Here is how I found the biaxial strain in the (001) plane at which Si3GeSn2N8 (C2) has a mean nearest-neighbour distance of 1.8060 Å, to within 0.0009 Å. All runs were done with PBE in VASP. I should add that I can only run the calculations at -1.6, -0.8, 0, +0.8 and +1.6 % and at nothing in between.

I started at 0 % and got 1.8040 Å. Since the value was too low and stretching a crystal usually moves its atoms apart, the sensible next step was +0.8 %. It gave 1.8087 Å. No setting reached the target in the end. 0 % and +0.8 % are neighbours among the available settings, and 1.8060 Å lies between their results, yet neither result falls within the tolerance. The closer of the two is 0 %, with 1.8040 Å, and a straight line between them reaches the target at about +0.34 %.